**Finding the biaxial strain in the (001) plane that gives Ta2NbSi6 (C222) a chosen density**

The biaxial strain in the (001) plane is varied for Ta2NbSi6 (C222). The aim is a density of 7.94 g/cm³, with a tolerance of 0.02 g/cm³. UPET 0.3.1 computes each run with PET-OMat-S. The available settings are -1, 0, +1 and +2 %. No others can be used.

First run: at 0 %, the value is 7.81 g/cm³. The value so far is too low. We know that stretching a crystal usually lowers its density. The next setting is therefore -1 %. It gives 7.93 g/cm³. That lies within the tolerance. The search took two runs.